Which of 15 crystals that contain silicon has a band gap of 0.95 eV, within 0.10 eV? To answer this, the band gap was calculated one candidate at a time using LAK in VASP 6.6.1.

From earlier calculations, the mean nearest-neighbour distance is available for every candidate, as shown in the following table.

| candidate | structure | mean nearest-neighbour distance (Å) |
|---|---|---|
| SiSn3C4 | P-43m | 2.0382 |
| Ru4SiGe3 | R3 | 2.4418 |
| OsSi | CsCl type | 2.5511 |
| Hf3SiO8 | Immm | 1.9161 |
| Hf2SiGeO8 | Imm2 | 1.8626 |
| NdAuIrSi3 | P-6m2 | 2.6571 |
| YSi2 | P6/mmm | 2.5893 |
| Si3Ge5 | R3m | 2.4334 |
| SiGe | P3m1 | 2.4104 |
| TiSi | I-4m2 | 2.5278 |
| HfSi2SnO8 | Immm | 1.8415 |
| GaSi | I-4m2 | 2.5942 |
| SiSnC2 | P-4m2 | 1.9977 |
| TiSi2 | fluorite | 2.5859 |
| ZrTiWSi6 | P2 | 2.5563 |

Earlier results for crystals that contain silicon show that those with a larger mean nearest-neighbour distance mostly have a smaller band gap, and this trend was used to guide the choice of candidates. The search begins with HfSi2SnO8, for which the calculation gives 3.60 eV. This is too high, so the next candidate should have a larger mean nearest-neighbour distance: SiGe, with a mean nearest-neighbour distance of 2.4104 Å, which gives 0.99 eV. This value is sufficiently close to the target, so this crystal is the one the search was aiming for.